Calculations with r2SCAN in VASP 6.6.1 are used to find out at which strain along [1-100] under uniaxial stress the volume per atom of LaIr3 (R-3m) equals 18.622 Å³, within 0.008 Å³. Only the following settings are available for runs: 0, +1, +2 and +3 %.

At 0 %, the starting point, the result is 18.596 Å³. Our current result is too low. We know that stretching a crystal usually gives it more volume, and this tells us to move to +1 %. There the value is 18.621 Å³. We have reached the target of 18.622 Å³ within the tolerance, which ends the search.